Screening crystals that contain indium by elastic constant C11

The question is which of 11 crystals that contain indium has an elastic constant C11 of 24 GPa, to within 2 GPa. We answer it with PBE+D3(BJ) calculations in VASP, one candidate at a time. We collect the mean nearest-neighbour distance of the candidates, taken from earlier calculations, in the following table.

| candidate | mean nearest-neighbour distance (Å) |
|---|---|
| InP (zinc blende) | 2.5517 |
| GaIn3Te4 (P3m1) | 2.7608 |
| GaIn3S4 (P3m1) | 2.4886 |
| NaInI4 (P3m1) | 3.0913 |
| InBPN (R3m) | 1.8120 |
| InP (R-3m) | 2.3886 |
| InTe (R3m) | 2.8253 |
| In2Se3 (R-3m) | 2.7214 |
| GaInSe2 (R3m) | 2.5717 |
| InTe (P6_3/mmc) | 2.8245 |
| GaIn3Se4 (P3m1) | 2.6161 |

Among crystals that contain indium, a larger mean nearest-neighbour distance mostly goes with a lower elastic constant C11 in earlier results. We use this trend to choose the next candidate.

We start with InBPN, whose elastic constant C11 comes out at 245 GPa. This is too high, so we turn to a crystal with a larger mean nearest-neighbour distance: NaInI4, with 3.0913 Å, gives 25 GPa. This crystal therefore matches the target of 24 GPa, and the search stops after two runs.